At what share of S replaced by Te does the lattice parameter a of CdS (zinc blende) reach 6.1187 Å, within 0.0300 Å? Calculations with PBE in SIESTA answer this question. The settings open to calculation are 0, 25, 50 and 75 %.

We begin at 0 %. The result is 5.9403 Å. With the first run at the edge of the range and its value too low, one side of the range is closed. The next run is at 25 %. Its value is 6.1142 Å. The result falls within the tolerance around the target. The search is complete after two runs.